## Selecting from crystals that contain gallium by band gap

Among 10 crystals that contain gallium, the aim is a band gap of 1.899 eV within 0.090 eV. Candidates are calculated one after another with HSE06 in the unnamed plane-wave code. Geometries come from an earlier relaxation with PBE. Already available for all candidates is the mean atomic mass, listed here.

```
candidate              mean atomic mass (u)
GaB2Sb2As (P3m1)                         68
Ga3As2P (P3m1)                           65
GaCd2CuS4 (I-42m)                        61
Sc5Ga3O12 (R3)                           31
Ga3AlN4 (C2/m)                           37
Sc2AlGaN4 (Cm)                           30
LiGaAsCl (I2_12_12_1)                    47
GaIn4As5 (I-4m2)                         90
Y3GaN4 (R-3m)                            49
GaAs (NiAs type)                         72
```

Earlier results for crystals that contain gallium show that those with a higher mean atomic mass mostly have a smaller band gap. This guides the choice of candidates.

The first candidate is Y3GaN4, with a band gap of 1.688 eV. The next candidate, LiGaAsCl, has a lower mean atomic mass (47 u), as the last result was too low. It gives 1.907 eV. With this crystal found, the search is complete after two runs.